Using PET-OMat-S in UPET, we searched for the biaxial strain in the (0001) plane giving a density of 5.24 g/cm³ for CoNiRuSi6 (P3m1), to within 0.01 g/cm³. The search was limited to the settings for which runs were possible, namely -1.5, -0.75, 0, +0.75 and +1.5 %.

The search began at 0 %, with a result of 5.18 g/cm³. The value was too low. Since stretching a crystal usually lowers its density, the next run used -1.5 %, which gave 5.24 g/cm³. That result lay close enough to the target of 5.24 g/cm³, so no further runs were made.